Finding the pressure that gives ZnIn2Te4 (I-4) a target mean nearest-neighbour distance

For ZnIn2Te4 (I-4), the pressure giving a mean nearest-neighbour distance of 2.63 Å within 0.01 Å is sought through r2SCAN calculations in the unnamed plane-wave code. Within this study, simulations are restricted to 0, 1.5, 3 and 6 GPa.

Starting from 1.5 GPa, the result is 2.69 Å.
Physical reasoning sets the next step: pressure usually brings the atoms closer together. As the value is too high, the search continues at 6 GPa and obtains 2.63 Å.
Agreement with the target of 2.63 Å is within the tolerance, which concludes the search after two runs.